## BaCu2S2 (I4/mmm): setting the minimum optical phonon frequency by shear strain between [001] and [100]

The question is which shear strain between [001] and [100] brings the minimum optical phonon frequency of BaCu2S2 (I4/mmm) to 78.67 cm⁻¹, within 0.50 cm⁻¹. Calculations with PBEsol in SIESTA answer it. The set of possible settings is limited to 0, +1.8, +3.6 and +5.4 %.

The first run, at +1.8 %, gives 81.22 cm⁻¹. The value exceeds the target. One run cannot show which way to go. A second run at 0 % gives 83.10 cm⁻¹.

A straight line through the last two results points to roughly +4.2 %. The next run uses +3.6 %, the nearest setting. It yields 78.91 cm⁻¹. This is within the tolerance. The search ends.